**Determination of the biaxial strain in the (001) plane that sets the strain normal to the plane of GeSnO3 (C2/m)**

Calculations with r2SCAN+rVV10 in VASP 6.6.1 determine which biaxial strain in the (001) plane brings the strain normal to the plane of GeSnO3 (C2/m) to -0.822 %, within 0.200 %. For this search, runs are limited to -1.5, -0.75, +0.75 and +1.5 %.

The first run, at -1.5 %, gives 2.495 %.
The current value is too high. Since a crystal that is stretched in a plane usually gets thinner across it, the next run moves to -0.75 %, which gives 1.063 %.
A straight line through the last two runs reaches the target at about +0.24 %. The nearest available setting is +0.75 %, which gives -0.761 %.
This meets the target of -0.822 % within the tolerance, and the search is complete after three runs.